**The strain along [010] under uniaxial stress needed for a target band gap in Pb2SeS (Pmm2)**

We want the strain along [010] under uniaxial stress at which Pb2SeS (Pmm2) has a band gap of 0.57 eV, to within 0.01 eV. To find it we run HSE06 in VASP 6.6.1 at several settings. Keep in mind that the geometries were taken from a PBEsol relaxation done beforehand. Calculations can be done at -1.5, 0, +1.5 and +3 %, and at no other setting.

The first run, at +3 %, gives 0.62 eV. Because the first run already used an extreme setting and its value was too high, the search can only move in one direction. We tried 0 % next, which gives 0.57 eV. This is within the tolerance, and the search is complete after two runs.